## Crystals of space group C2: picking one by its band gap

We have 10 crystals of space group C2 and want one whose band gap is 1.806 eV, give or take 0.060 eV. We calculate the band gap for one candidate after another with HSE06 in VASP 6.6.1.

The table below collects the volume per atom of each candidate, as earlier calculations give it.

| candidate | volume per atom (Å³) |
|---|---|
| MgCu2GeSe2S2 | 21.1 |
| AlGa3Ag4S8 | 21.6 |
| AlGa3Ag4Te8 | 30.8 |
| AlIn3Ag4Se8 | 27.3 |
| In2Cu2Te3S | 28.0 |
| Mg3ZnC4N8 | 13.9 |
| Zn2GePbAs4 | 24.5 |
| AlGa3Ag4Se8 | 25.0 |
| CaCu2GeSe2S2 | 22.4 |
| In2Ag2TeSe3 | 29.7 |

For crystals of space group C2, earlier results tell us something useful: when the volume per atom is larger, the band gap is mostly smaller. So we let the volume per atom steer the search.

We try AlGa3Ag4S8 first and find 2.476 eV. That lands too high. We choose Zn2GePbAs4, which has a larger volume per atom of 24.5 Å³, and get 0.417 eV. If we draw a straight line through the last two points, the target sits near a volume per atom of 22.5 Å³. The closest remaining candidate is CaCu2GeSe2S2, at 22.4 Å³, and it gives 2.197 eV. So here is where the search ends. The results so far and the rule we follow put the volume per atom we want between 22.4 Å³ and 24.5 Å³, but none of the untried candidates falls in that window. The closest we get is CaCu2GeSe2S2's, at 2.197 eV.